## Picking a crystal by its minimum direct gap among crystals that contain aluminium

We are looking among 14 crystals that contain aluminium for one with a minimum direct gap of 3.968 eV, give or take 0.100 eV. Each candidate is calculated separately with HSE06 in VASP 6.6.1.

Earlier calculations provide the formation energy for every candidate, listed in the following table.

```
candidate,formation energy (eV/atom)
Na2AlBSe4 (I-4),-0.87
ZnAlAsSe (R3m),-0.75
AlCu2BS4 (I-4),-0.70
Al2AgAsSe2 (I-4m2),-0.71
Al6SbAs4P (P3m1),-0.56
Al3Si5N9O (Pbcm),-1.19
AlWO4 (C2/m),-2.54
AlGaAsP (Pmm2),-0.58
AlGa2As2P (Imm2),-0.54
LaLuAl2O6 (P-3m1),-3.29
AlAg2BSe4 (I-4),-0.46
Sc3Al3WO12 (R3),-3.11
LaAlS3 (R-3c),-1.72
ZrAl2PbO6 (R32),-2.65
```

We can use what is known for crystals that contain aluminium. In earlier results, those with a higher formation energy mostly had a smaller minimum direct gap, so that is how we pick. We start with AlCu2BS4: 3.049 eV. Too low. We move to a lower formation energy and take LaAlS3, with -1.72 eV/atom, which gives 2.206 eV. That run for LaAlS3 moved away from the target. Formation energy does not settle it by itself, and we carry on. Since that is too low, we choose LaLuAl2O6, with a lower formation energy of -3.29 eV/atom, and obtain 5.397 eV. A straight line through the last two results puts the target at a formation energy of about -2.59 eV/atom. The nearest remaining candidate is AlWO4, at -2.54 eV/atom, and it gives 2.415 eV. Fit a straight line to the last two results and the target falls at a formation energy of roughly -2.93 eV/atom. We take Sc3Al3WO12, with -3.11 eV/atom, and get 5.070 eV. The linear estimate from the last two results is a formation energy of about -2.87 eV/atom. Of those left, ZrAl2PbO6 is nearest at -2.65 eV/atom: 3.940 eV. That matches the target 3.968 eV within the tolerance, so this is the crystal we wanted.